### Finding a target refractive index among crystals of space group Cm that contain sulfur

Among 12 crystals of space group Cm that contain sulfur, we look for one with a refractive index of 2.70, within 0.02. We calculate candidates one by one with PBEsol in the unnamed plane-wave code. The table lists the band gap of every candidate, taken from earlier calculations.

```
candidate,band gap (eV)
Li2MgSiSe3S,2.4
CuAg2SeC3S2N3,1.9
Zn2AlAgSeS3,1.6
NaLi2TaSe3S,2.7
NaYSeS,1.9
Mg4TeS3,1.8
CuAg2C3S3N3,2.0
Mg2Cd2SeS3,1.8
CuAg2Se2C3SN3,1.8
Mg4Te3S,1.8
Ga4Te2Se3S,1.5
Na3Y3Se5S,1.8
```

For crystals of space group Cm that contain sulfur, earlier results link a larger band gap to a lower refractive index in most cases. We let this steer the search.

We start with Mg4TeS3, whose refractive index comes out at 2.15. That is too low, so we turn to a crystal with a smaller band gap: Ga4Te2Se3S, with 1.5 eV. It gives 2.69. That value matches the target, 2.70, and the search ends after two runs.